Tuning the strain normal to the plane of Sr3Ru2O7 (I4/mmm) by biaxial strain in the (110) plane

It is to be determined at which biaxial strain in the (110) plane the strain normal to the plane of Sr3Ru2O7 (I4/mmm) reaches 1.3 %, within 0.2 %. This is answered by calculations with r2SCAN in the unnamed plane-wave code. Runs are possible at the following settings only: -2, -1, +1 and +2 %.

The first run is made at -1 % and gives 0.8 %. Because a crystal that is stretched in a plane usually gets thinner across it and the current value is too low, -2 % is chosen for the next run. It yields 1.7 %. A setting within the tolerance is not found. The results for the adjacent settings -2 % and -1 % lie on either side of the target of 1.3 %, each outside the tolerance. Of the two, -2 % is closer, at 1.7 %. The target is estimated to be reached at about -1.6 % by a straight line between them.